The question here is at which strain along [100] under uniaxial stress the volume per atom of BaMgTe2O7 (Ama2) reaches 14.255 Å³, within 0.010 Å³. It is answered with r2SCAN calculations in VASP. For this question the available runs cover -3, -1.5, 0, +1.5 and +3 % only.

Starting at +1.5 %, the calculation gives 14.194 Å³. Given that stretching a crystal usually gives it more volume, a result that is too low calls for a move toward +3 %. The run there gives 14.260 Å³. This result lies within the tolerance, and the search ends. By interpolation, a setting of about +2.89 % would give exactly 14.255 Å³.